**The maximum atomic spin moment of TiNbCo4 (F-43m) as a function of biaxial strain in the (001) plane, and where it meets the target**

For TiNbCo4 (F-43m), we look for the biaxial strain in the (001) plane that brings the maximum atomic spin moment to 0.380 μB, allowing a tolerance of 0.006 μB. Each run is a calculation with PBE in the unnamed code. We should keep in mind that runs can only be made at the following settings: -1.5, -0.75, 0, +0.75 and +1.5 %.

A first run at 0 % yields 0.399 μB.

That is too high, and from one run we cannot tell which way to go. So we try -0.75 % as well, which gives 0.367 μB. Between the neighbouring settings -0.75 % and 0 % the result passes the target of 0.380 μB, yet neither run falls within the tolerance. The best we have is -0.75 %, which gives 0.367 μB. If we interpolate linearly, the target corresponds to about -0.45 %.